We look for a crystal among 12 crystals that contain gallium with a formation energy of -1.366 eV/atom. A deviation of up to 0.030 eV/atom is accepted. Each candidate is calculated separately with VASP 6.6.1 at the PBEsol level.

For each candidate, the mean nearest-neighbour distance is known from earlier calculations. The table lists these values.

```
candidate,mean nearest-neighbour distance (Å)
AlGa2In3As6 (P1),2.50
GaInGe (P6_3/mmc),2.76
ScGaIn2Te6 (P-6m2),2.82
AlGaIn2BSb5 (C2),2.52
Al4GaBiAs4 (R3m),2.48
GaAgSeO (Pm),2.13
AlGaIn4P6 (P3m1),2.45
Al2GaAs2P (Imm2),2.40
Ga4SbAs3 (Pmm2),2.48
GaInBiAs (P-4m2),2.63
GaInAs2 (R3m),2.50
Sc2Al2GaN5 (Imm2),1.94
```

Earlier results for crystals that contain gallium show a trend. Those with a larger mean nearest-neighbour distance mostly have a higher formation energy. We use this to guide the choice.

The first candidate is AlGa2In3As6. Its formation energy comes out as -0.262 eV/atom.

The result is above the target. The next candidate should have a smaller mean nearest-neighbour distance. We take Sc2Al2GaN5, whose mean nearest-neighbour distance is 1.94 Å, and get -1.352 eV/atom.

This crystal meets the target of -1.366 eV/atom within the tolerance. We stop here, after two runs.